### Screening crystals that contain cobalt for a target density

One at a time, candidates from 9 crystals that contain cobalt are calculated with vdW-DF-cx in SIESTA 5.4.2, until one shows a density of 7.941 g/cm³ within 0.300 g/cm³.

The table below gives the mean atomic mass of every candidate, which is known in advance.

| candidate | structure | mean atomic mass (u) |
|---|---|---|
| Co7Ir | Fmmm | 75.59 |
| Co4SiGe3 | R3 | 60.21 |
| CoRe6Mo | P-6m2 | 159.02 |
| CoNi2Si2Ge | Pm | 50.85 |
| CoCl2 | R-3m | 43.28 |
| Nb2CoNiSi2 | R-3m | 59.93 |
| Mg2Co3O5 | I-4m2 | 30.54 |
| CoAgBi4 | P2_1/c | 167.12 |
| Li2VCo3O8 | R-3m | 26.40 |

Earlier results for crystals that contain cobalt show that those with a higher mean atomic mass mostly have a higher density. This guides the choice of the next candidate.

1. The search starts with Nb2CoNiSi2, whose density comes out as 6.543 g/cm³.
2. The result is below the target. The next candidate, Co7Ir, has a higher mean atomic mass of 75.59 u and gives 11.406 g/cm³.
3. A straight line through the last two results puts the target at a mean atomic mass of about 64.43 u. Among the crystals left, Co4SiGe3 comes nearest, at 60.21 u, and gives 8.452 g/cm³.

The search ended without a match. Judging by the results so far and the rule that guided the search, the wanted crystal should have a mean atomic mass between 59.93 u and 60.21 u, but none of the untried candidates falls in that range. The closest result was that of Co4SiGe3, at 8.452 g/cm³.